At which biaxial strain in the (0001) plane does the maximum zone-centre phonon frequency without LO shift of BaSrO2 (R-3m) reach 430.2 cm⁻¹, within 2.0 cm⁻¹? I answer this question with PBE calculations in the unnamed plane-wave code. For this question, I am limited to -4.5, -3, -1.5 and 0 %.

The first run, at 0 %, gives 391.0 cm⁻¹. My first run used a setting at the end of the range, and its value came out too low. Only settings on one side remain, so I try −1.5 % next, which gives 403.4 cm⁻¹. The linear estimate from the last two runs puts the target at about −4.7 %. The nearest setting I can use is −4.5 %, and there I get 429.9 cm⁻¹. This result lies within the tolerance of the target value, so no further run is needed.